The question is at which biaxial strain in the (001) plane the volume per atom of CaLaAuSi3 (Amm2) reaches 21.95 Å³, within 0.02 Å³. Calculations with CHGNet 0.3.0 in the chgnet package are used to answer it. The accessible settings are limited to -2.25, -1.5, -0.75 and 0 %.

Starting at -2.25 %, the calculation returns 21.71 Å³. So far the value is too low. The relevant fact is that stretching a crystal usually gives it more volume. Accordingly, -1.5 % is tried next. Its result is 21.82 Å³.

The last two runs define a straight line that meets the target at roughly -0.61 %. The setting -0.75 % lies closest to this. It gives 21.94 Å³. This lies within the tolerance of the target, and the search ends.